Tuning the mean nearest-neighbour distance of LiI (rock salt) by thickness of a film with (110) faces

Which thickness of a film with (110) faces gives LiI (rock salt) a mean nearest-neighbour distance of 2.693 Å, within 0.008 Å? Runs with PBE in VASP settle it. Runs are possible only at the following settings: 4.3, 8.5, 12.8 and 17 Å.

A run at 8.5 Å yields 2.753 Å. That is too high, and one run does not show which way to go. A second run at 17 Å gives 2.847 Å. The direction was wrong, so the next run is at 4.3 Å, on the other side. It gives 2.691 Å. Close enough to the target. Search finished after three runs.

The table gives every run from this text in the order it was made.

| thickness (Å) | mean nearest-neighbour distance (Å) |
|---|---|
| 8.5 | 2.753 |
| 17 | 2.847 |
| 4.3 | 2.691 |